Screening crystals that contain zinc for a specified minimum direct gap

The question is which of 13 crystals that contain zinc reaches a minimum direct gap of 1.31 eV to within 0.10 eV. Candidates are calculated one after another with WC in SIESTA. Structural relaxation preceded these calculations and was done with r2SCAN.

Below is the known mean atomic mass of every candidate.

```
candidate           mean atomic mass (u)
Mg2Zn2Te3S (Pmm2)                     74
MgZn4Te5 (R3m)                        92
Zn5Te4Se (R3m)                        92
TiZnO3 (R-3)                          32
Zn4TeSe3 (P3m1)                       78
Zn4SiSnO8 (F-43m)                     38
MgZnO2 (Pmc2_1)                       30
MgZn2CdS4 (P3m1)                      49
Ba3Ta2ZnO9 (P-3m1)                    66
MgZn2CdS4 (Amm2)                      49
LaZnPO (R-3m)                         63
Mg3ZnTe4 (Cmmm)                       81
CaZnO2 (I4_1/amd)                     34
```

Within crystals that contain zinc, the mean atomic mass and the minimum direct gap have so far tended to move in opposite directions, those with a higher mean atomic mass mostly having a smaller minimum direct gap. This informs the selection. The calculation of TiZnO3, as first candidate, yields 3.11 eV. Above target. Next: Mg2Zn2Te3S, higher mean atomic mass (74 u). Result: 1.27 eV. The crystal sought has thus been found, and the search is complete.